Question: for which biaxial strain in the (001) plane is the mean nearest-neighbour distance of Sc5InN6 (P4/mmm) equal to 2.202 Å, within 0.002 Å? I settle it with calculations at the PBEsol level in Quantum ESPRESSO 7.5. The settings available to me are -3, -2, -1 and 0 %, and nothing in between.

I start at −3 %, which gives 2.179 Å. With the value too low, I use the fact that stretching a crystal usually moves its atoms apart and pick −1 % next. This gives 2.218 Å. From the last two points, a straight line gives roughly −1.8 %. The closest setting I can use is −2 %, and it gives 2.202 Å. The result lies within the tolerance, and I end the search.